## Adjustment of pressure to reach a prescribed density for ZnAlGaSe4 (I-4)

The pressure at which the density of ZnAlGaSe4 (I-4) reaches 5.06 g/cm³ within 0.01 g/cm³ is sought. It is determined by LDA calculations with VASP. Only 0, 0.5, 1 and 2 GPa are supported as settings for new runs.

The first run, at 2 GPa, gives 5.16 g/cm³.

It is known that pressure raises the density. With the current value too high, 1 GPa was therefore chosen next, and 5.06 g/cm³ was obtained. This result lies within the tolerance of the target value, so no further runs were made.